## Adjusting the pressure to obtain a chosen lattice parameter c for SrAgOF (P4/nmm)

This part of the report searches for the pressure that gives SrAgOF (P4/nmm) a lattice parameter c of 8.29 Å, within 0.01 Å, based on calculations with WC in SIESTA. Only the settings 0, 2, 4 and 8 GPa were available for the runs.

The first run, at 2 GPa, gives 8.49 Å. Physics gives a clear hint here: pressure usually shortens the lattice parameters. With the value too high, the next setting to try was 4 GPa, and it produced 8.42 Å.

According to a straight line through the last two points, the target lies at about 7.7 GPa. The nearest setting that can be used is 8 GPa, which gives 8.29 Å. This meets the target of 8.29 Å within the tolerance, which brought the search to an end.